The question is at which biaxial strain in the (001) plane the band gap of W4Se3S5 (Pm) reaches 0.889 eV, within 0.004 eV. Calculations with PBE+D3(BJ) in VASP are used to answer it. The accessible settings are limited to -1, -0.5, 0, +0.5 and +1 %.

The first setting tried is 0 %. It gives 0.869 eV. Since the value is too low and one run gives no trend, a further run follows at +1 %. It gives 0.726 eV. The value moved away from the target. A run on the opposite side, at -1 %, gives 0.887 eV. This result is within the tolerance. No further run is needed.